Using VASP 6.6.1 with r2SCAN, we go through 8 films with (11-20) faces that contain arsenic, one at a time, to find an electron affinity of 3.67 eV within 0.04 eV.

Here is the band gap of each candidate, as found in earlier calculations.

```
candidate            crystal structure    film  band gap (eV)
LuZnCuAs2(11-20)                  P3m1   6.0 Å           0.46
AlCdAsSe(11-20)                    R3m   8.2 Å           2.08
Ga2In3Sb2As3(11-20)                R3m   4.3 Å           1.60
GaAlAs2(11-20)                     R3m   6.0 Å           0.60
Ga3In2As4P(11-20)                  R3m   4.1 Å           1.94
B5Sb2AsP2(11-20)                   R3m   6.9 Å           0.56
CdSnAs2(11-20)                    R-3m   4.0 Å           1.49
AlAs(11-20)                   wurtzite  18.0 Å           1.88
```

Earlier results give us a hint for films with (11-20) faces that contain arsenic. Those whose band gap is larger mostly have an electron affinity that is smaller, so we pick candidates with that in mind.

We start with B5Sb2AsP2(11-20), whose electron affinity comes out as 4.70 eV. That is too high, so the next candidate should have a larger band gap: Ga3In2As4P(11-20), with 1.94 eV. It gives 3.55 eV. A linear estimate from the last two results points to a band gap near 1.80 eV. Among those left, AlAs(11-20) is closest with 1.88 eV, and its result is 3.69 eV. That meets the target of 3.67 eV, and this crystal is the one we were after.